The Fermi velocity of Fe2CoNi (P4/mmm) as a function of strain along [100] under uniaxial stress

We want to find the strain along [100] under uniaxial stress at which the Fermi velocity of Fe2CoNi (P4/mmm) comes to 2.814 ×10⁵ m/s, to within 0.008 ×10⁵ m/s, and use rev-vdW-DF2 calculations in VASP for this purpose. The atomic positions and cell shapes had already been relaxed with PBEsol before the present calculations. It is worth keeping in mind that the runs are limited to a fixed set of settings, namely -2.25, -1.5, -0.75 and 0 %.

A first calculation at −0.75 % yields 2.879 ×10⁵ m/s.

The result is too high, but from one point we cannot yet see the direction. A second run at −1.5 % gives 2.819 ×10⁵ m/s. With this value inside the tolerance, the search is complete after two runs.